Setting the band gap of ScGaBi2O6 (R-3) by varying the biaxial strain in the (0001) plane

The task is to find the biaxial strain in the (0001) plane that brings the band gap of ScGaBi2O6 (R-3) to 2.439 eV, within 0.010 eV. Each run is a calculation with PBEsol in FLEUR. The choice of setting is limited. A run can be made at -3, -2, -1 and 0 % only.

The first run, at 0 %, gives 2.639 eV.

The value from the first run is too high. That run used the outermost setting, so nothing lies further in that direction. We therefore turn to -2 %, and obtain 2.520 eV.

Drawing a straight line through the last two points, we expect the target near -3.4 %. The run at -3 %, the nearest setting, gives 2.434 eV.

That value falls within the tolerance, and the search stops here.